## Finding the biaxial strain in the (001) plane at which GaSb (zinc blende) reaches a given minimum direct gap

At which biaxial strain in the (001) plane does the minimum direct gap of GaSb (zinc blende) come to 1.15 eV, within 0.02 eV? This is found out here by a series of calculations with M06-SX, carried out in VASP. It should be kept in mind that runs are possible at -2, -1, 0, +1 and +2 % and at no other settings.

The first run is made at 0 %, and a value of 1.05 eV is obtained. The result is too low, but with only one run it is not known which way the setting should be changed. A second run is therefore made at -2 %, and 1.15 eV is obtained. The result is close enough to the target, 1.15 eV, and no further runs are needed. In total, two runs were made.